### Finding the share of Ni replaced by Ag at which FeNiPt2 (P4/mmm) reaches a set lattice parameter b

Sought is the share of Ni replaced by Ag that brings the lattice parameter b of FeNiPt2 (P4/mmm) to 5.59 Å, to within 0.01 Å, as calculated with PBE in VASP 6.6.1. Runs can be done only at 0, 33.3, 66.7 and 100 %.

The first run, at 100 %, gives 5.68 Å. Result of the first run: too high, at an extreme setting. That leaves the settings on one side only. Next: 33.3 %, which gives 5.54 Å. Drawing a straight line through the last two results puts the target at about 57 %, so 66.7 % is run next and gives 5.60 Å. That result is close enough to the target of 5.59 Å, and the search stops after three runs.